Identifying a crystal with a prescribed formation energy among crystals of space group P4mm

We searched among 10 crystals of space group P4mm for one with a formation energy of -1.29 eV/atom, within 0.04 eV/atom, calculating the formation energy with rVV10 in VASP 6.6.1 for one candidate at a time.

Values of the volume per atom for all candidates are available from earlier calculations and are listed below.

```
candidate   volume per atom (Å³)
ZnFeO2                    11.026
MgSnO2                    18.004
CdSn3O4                   18.616
CdSnTe2                   34.127
Cd4TeSeS2                 25.515
GeSnO2                    16.796
CdSnS2                    25.653
CdSnSe2                   28.687
Cd2TeSe                   28.605
MgCd3Sn2O6                16.864
```

The choice of candidates was guided by earlier results for crystals of space group P4mm, in which a larger volume per atom mostly goes together with a higher formation energy.

For the first candidate, CdSnTe2, we obtain a formation energy of -0.06 eV/atom. This is above the target, so we turned to a crystal with a smaller volume per atom, namely CdSn3O4 (18.616 Å³), which gives -1.28 eV/atom. The crystal thus meets the target of -1.29 eV/atom within the tolerance and is the one the search was aimed at.